The question is at which pressure the minimum direct gap of ZnS (P6_3mc) comes to 3.668 eV, within 0.020 eV. It is settled by HSE06@PBE calculations run in GPAW. Geometries come from an earlier relaxation with PBEsol. The settings open to us are limited to 0, 2, 4, 6 and 8 GPa.

First run at 6 GPa gives 3.771 eV.

Too high. With one point the direction is unknown, so the next run is at 8 GPa, giving 3.870 eV.

By a straight line through the last two points, the target lies at about 3.9 GPa. The run at 4 GPa, the closest setting available, gives 3.667 eV.

Target reached within the tolerance after three runs, so no further runs are needed.